# Search among tin-doped crystals for a target substitution energy

Which of 9 tin-doped crystals has a substitution energy of -0.843 eV, within 0.100 eV? The substitution energy is calculated for one candidate at a time, with PET-OMat-S in UPET.

Listed below, for each candidate, is the distance to the site's neighbours as obtained in earlier calculations.

| candidate | crystal structure | defect | mean distance to neighbours (Å) |
|---|---|---|---|
| ScN | rock salt | Sn-doped, cell of 32 atoms | 2.27 |
| Sr3SiO | Pnma | Sn-doped, cell of 40 atoms | 3.48 |
| Mg2Hg | Pnma | Sn-doped, cell of 24 atoms | 3.09 |
| NbAl2Ni | I-4m2 | Sn-doped, cell of 36 atoms | 2.85 |
| In4AsP3 | R3m | Sn-doped, cell of 32 atoms | 2.59 |
| AlGa2As2P | P3m1 | Sn-doped, cell of 24 atoms | 2.60 |
| GaInSbAs | P3m1 | Sn-doped, cell of 36 atoms | 2.68 |
| SiGe | Imm2 | Sn-doped, cell of 30 atoms | 2.59 |
| Al2Pt | antifluorite | Sn-doped, cell of 48 atoms | 2.80 |

Among tin-doped crystals, a larger distance to the site's neighbours has mostly been found together with a lower substitution energy in earlier results, and the selection was guided accordingly.

The search begins with Sn-doped Al2Pt, which gives 2.904 eV. With the result too high, Sn-doped Sr3SiO is taken next, as its distance to the site's neighbours of 3.48 Å is larger. It gives -0.805 eV. The target -0.843 eV is thereby met, so this crystal was taken as the one looked for.